Which biaxial strain in the (0001) plane gives SiO2 (P3_221) a minimum direct gap of 6.850 eV? The tolerance is 0.005 eV. Runs with r2SCAN in VASP settle this. The permitted settings are -1, -0.5, 0, +0.5 and +1 %. Runs at other settings are not possible.

Starting at 0 % gives a value of 6.877 eV. The target is lower. With one run only, the way to go is unclear. The next run is at −1 %. It gives 6.925 eV. A straight line through the two latest points reaches the target at roughly +0.56 %. The setting +0.5 % comes closest. The run there gives 6.851 eV. This is close enough to the target. No further runs are needed.